Target: an in-plane stress of −1.1 GPa for ScCu2 (I4/mmm), to within 0.2 GPa, by varying the biaxial strain in the (001) plane. Calculations were done with PBE in GPAW. Calculations can only be run at the following settings: -1.6, -0.8, +0.8 and +1.6 %.

Starting at +0.8 %, we obtain 1.1 GPa. The value so far is too high. Since more stretching needs more tensile stress, the next run uses −1.6 %, which gives −2.4 GPa.

The last two points, joined by a straight line, meet the target at about −0.71 %. We used −0.8 %, the nearest setting, which gives −1.2 GPa. Close enough to −1.1 GPa, so the search is complete.